This search runs through 12 crystals that contain gallium one by one. It stops at a band gap of 0.42 eV, within 0.08 eV. All calculations use PBEsol in GPAW. All crystal structures come from an earlier relaxation with r2SCAN.

The table below gives the known mean atomic mass of each candidate.

```
candidate,structure,mean atomic mass (u)
NbGaBr6,R-3,80
Ga4Sb3As,Cm,90
Sc3Al3Ga2As8,Cmm2,60
Ga6AsP2N3,P3m1,50
LiGaSe2,I-42d,59
Al2GaInSb4,P1,91
GaAlP2,P-4m2,40
LuGa3Te4,I422,112
Ga2O3,Cmcm,37
GaN,rock salt,42
Ga2O3,Pbcn,37
Ga2In3Tl3C6,Pm,84
```

Earlier results for crystals that contain gallium show a trend. Those with a higher mean atomic mass mostly have a smaller band gap. This guides the choice.

Candidate one is LuGa3Te4. Result: 0.00 eV. That is too low. The next candidate has a lower mean atomic mass: Al2GaInSb4, at 91 u. It gives 0.34 eV. This is the crystal sought. The search ends after two runs.